Candidates are 8 sheets that contain chlorine. Want ionisation energy at 8.27 eV, within 0.07 eV. PBE in the unnamed code, one at a time. Below is the band gap for every candidate, taken from earlier calculations.

```
candidate  band gap (eV)
GaCl3               3.88
CrClO               0.73
AlCl3               5.51
MnZnCl4             1.89
InCl3               3.74
ZnCl2               4.47
MgCl2               5.98
MgZnCl4             4.49
```

Earlier results on sheets that contain chlorine: band gap and ionisation energy mostly rise together. A larger band gap usually means a higher ionisation energy. This guides which candidate to try. ZnCl2 first. Result: 7.89 eV. Under target, so larger band gap next. Candidate AlCl3, band gap 5.51 eV. Result: 7.96 eV. Too low a result points to a larger band gap, and MgCl2, at 5.98 eV, is calculated next, yielding 8.29 eV. This is the one. We stop here.